A screen of crystals that contain oxygen by volume per atom

Which of 14 crystals that contain oxygen has a volume per atom of 11.311 Å³, within 0.300 Å³? The volume per atom is calculated with SevenNet-0 in SevenNet, one candidate at a time. The following table gives the known mean atomic mass of every candidate.

| candidate | structure | mean atomic mass (u) |
|---|---|---|
| Ba4ZrHfTi2O12 | I4/mmm | 55.3 |
| MgZn3Cd2O6 | C2 | 45.1 |
| InCuO2 | P3m1 | 52.6 |
| Al2SnO5 | Cmcm | 31.6 |
| BaCaZrHfO6 | Pm | 54.3 |
| ScBi3O6 | P3m1 | 76.8 |
| Li3AlGa2O6 | C2/m | 23.6 |
| Ba3SrNb2O9 | P-3m1 | 55.3 |
| InAgO | P-42m | 79.6 |
| NaBiO3 | R-3c | 56.0 |
| Sr2TaBiO6 | Amm2 | 66.1 |
| EuNb2O6 | P4/mmm | 48.2 |
| MgTi2O5 | Cmcm | 25.0 |
| HfNbO4 | R-3m | 55.9 |

For crystals that contain oxygen, previous results suggest a simple guide: where the mean atomic mass is higher, the volume per atom is mostly larger as well. The candidates are picked with this in mind.

For Li3AlGa2O6, the first candidate, the calculated volume per atom is 8.896 Å³. Because this is too low, we try Al2SnO5, which has a higher mean atomic mass (31.6 u), and obtain 11.331 Å³. The result for Al2SnO5, 11.331 Å³, meets the target. In total the search needed two runs.